### Finding the pressure at which Ga2B2AsN3 (Pmm2) has the desired minimum direct gap

The aim is to find the pressure at which the minimum direct gap of Ga2B2AsN3 (Pmm2) comes to 0.94 eV, within 0.02 eV. Calculations with LDA in CP2K are used for this. Calculations are possible at 0, 2, 4, 6 and 8 GPa and at no other settings.

At 0 GPa, the first calculation yields 1.40 eV. Since the first run was made at an extreme setting and returned a value that was too high, the search can continue in one direction only. The next run used 2 GPa and gave 1.23 eV.

The last two runs, joined by a straight line, point to about 5.4 GPa. At 6 GPa, the nearest setting available, the result is 1.01 eV. Drawing a straight line through the last two results places the target at about 7.3 GPa. The run is made at 8 GPa, the nearest setting, and gives 0.94 eV. This agrees with the target of 0.94 eV within the tolerance. The search stops.